**The band gap of Si3GeC2 (Cmc2_1) as a function of strain along [100] under uniaxial stress**

We search for the strain along [100] under uniaxial stress that brings the band gap of Si3GeC2 (Cmc2_1) to 0.97 eV within 0.01 eV, using PBEsol in GPAW 26.7.0. Runs are available at -0.5, 0, +0.5 and +1 % and at no other setting.

At 0 %, the first calculation yields 1.02 eV.
Since the value exceeds the target and one run gives no direction, we add a run at +0.5 %. It returns 0.97 eV.
This is within the tolerance, so the search ends.